Let us find the pressure at which La2H2C (I-4m2) reaches a density of 3.892 g/cm³, to within 0.040 g/cm³. We try settings one at a time, calculating each with VASP at the LAK level. Only the settings 0, 2, 4, 6 and 8 GPa are open to us, so we work with these.

We start at 0 GPa. The result is 3.590 g/cm³. The current value is too low, and pressure raises the density. Both together point to 4 GPa as the next setting. Running it gives 4.022 g/cm³. From the last two results, a straight line suggests about 2.8 GPa. So we try 2 GPa, the nearest available setting. The result is 3.814 g/cm³. The search ends without a match. The target of 3.892 g/cm³ falls between 2 GPa and 4 GPa, two neighbouring settings, and neither is close enough. The better of them is 2 GPa, at 3.814 g/cm³. A straight line between their results crosses the target at about 2.7 GPa.